Selecting one of the films that contain mercury by its surface energy

I looked for a crystal among 13 films that contain mercury with a surface energy of 0.072 J/m², within 0.010 J/m², calculating the surface energy for one candidate at a time with SevenNet-0 in SevenNet 0.13.0.

The mean nearest-neighbour distance of each candidate is known from earlier calculations and is listed below.

```
candidate         crystal structure    film  mean nearest-neighbour distance (Å)
Mg4HgTe5(100)                   I-4  10.2 Å                               2.7638
HgTe(110)               zinc blende  11.7 Å                               2.8277
HgCdTe2(110)                 Pmc2_1  11.9 Å                               2.8160
Cu2HgI4(101)                  I-42m  11.1 Å                               2.5969
TiHgN2(11-20)                  P3m1   5.1 Å                               1.8815
Hg5TeSe4(100)                 I-4m2   6.6 Å                               2.6711
Zn3HgS4(010)                     Cm   9.6 Å                               2.3480
HgZnTe2(110)                  I-42d  13.4 Å                               2.6938
ScGaHgO4(11-20)                 R3m   5.0 Å                               1.8977
Zn3Hg2Se5(100)                 Imm2   4.1 Å                               2.4562
Zn3CdHgS5(11-20)                R3m   3.9 Å                               2.3407
CdHgS2(11-20)                   R3m   8.4 Å                               2.5018
Zn4HgS5(11-20)                  R3m   5.8 Å                               2.3210
```

I picked the next candidate using a trend seen in earlier results for films that contain mercury, where those with a larger mean nearest-neighbour distance mostly have a lower surface energy. For the first candidate, Zn3Hg2Se5(100), the calculation gives 0.156 J/m². Because this is too high, I picked Hg5TeSe4(100) next, with a larger mean nearest-neighbour distance (2.6711 Å). The calculation yields 0.122 J/m². To bring the result down, I turned to Mg4HgTe5(100), which has a larger mean nearest-neighbour distance of 2.7638 Å. Its result is 0.416 J/m². The result of Mg4HgTe5(100) departs from the expected trend and moves away from the target, so more than the mean nearest-neighbour distance is involved. The search went on. Since the result exceeds the target, the next candidate has a larger mean nearest-neighbour distance. I took HgTe(110) (2.8277 Å) and obtained 0.079 J/m². This crystal is therefore the one I was looking for.